My aim in this section is to find the biaxial strain in the (001) plane at which GaP (zinc blende) attains a longitudinal speed of sound of 6.07 km/s, to within 0.01 km/s. The calculations were done with PBEsol, using Quantum ESPRESSO 7.5. Calculations are available only at the following settings: -1, -0.5, 0, +0.5 and +1 %.

The run at -1 %, with which I began, gives 6.18 km/s. I began at one end of the range of settings, and the result there was too high. All remaining candidates lie on the opposite side, so the second run uses -0.5 %. It gives 6.15 km/s. On a linear estimate from the last two runs, the target lies at about +0.83 %. The next run was therefore at +1 %, which is as close as the settings allow, and it gives 6.06 km/s. The result falls within the tolerance, and three runs were enough to reach it.